# Locating a wanted elastic constant C11 among crystals that contain iodine

The elastic constant C11 of 16 crystals that contain iodine is calculated one by one with r2SCAN in the unnamed code until one comes within 3.00 GPa of 57.03 GPa. The following table lists the mean nearest-neighbour distance of each candidate, taken from earlier calculations.

```
candidate         structure  mean nearest-neighbour distance (Å)
KI                rock salt                                 3.55
MgZr2IN3             P4/mmm                                 2.30
Tl2ICl               P4/mmm                                 3.40
Na3CuI4               P-43m                                 2.80
RbSnI3     cubic perovskite                                 3.36
RbPbI3     cubic perovskite                                 3.43
LiCuIBr                P3m1                                 2.53
Ag3IBr2               P-3m1                                 2.93
CsPbI3     cubic perovskite                                 3.43
LaSc2S4I             P4/mmm                                 2.61
Cs2GePbI6             Fm-3m                                 3.26
K4I3Cl                Im-3m                                 3.63
RbGeI3     cubic perovskite                                 3.19
TlI               rock salt                                 3.53
In2ICl               P4/mmm                                 3.37
CsSnI3     cubic perovskite                                 3.37
```

Since earlier results for crystals that contain iodine show that those with a larger mean nearest-neighbour distance mostly have a lower elastic constant C11, the mean nearest-neighbour distance of each candidate offered a guide to where its elastic constant C11 would lie.

The search starts with TlI, which gives an elastic constant C11 of 39.93 GPa. This is too low, so a crystal with a smaller mean nearest-neighbour distance is next: RbPbI3, whose mean nearest-neighbour distance is 3.43 Å. It gives 40.51 GPa. The result is too low. Turning to a smaller mean nearest-neighbour distance, the next candidate is RbSnI3 (3.36 Å), which gives 41.88 GPa. This is below the target, and Cs2GePbI6 is chosen next for its smaller mean nearest-neighbour distance of 3.26 Å. It yields 42.73 GPa. With the value too low, a candidate with a smaller mean nearest-neighbour distance follows. RbGeI3, whose mean nearest-neighbour distance is 3.19 Å, gives 46.18 GPa. The result lies below the target. The next candidate therefore has a smaller mean nearest-neighbour distance: Ag3IBr2, at 2.93 Å, which gives 57.61 GPa. This matches the target of 57.03 GPa, so the search stops with this crystal.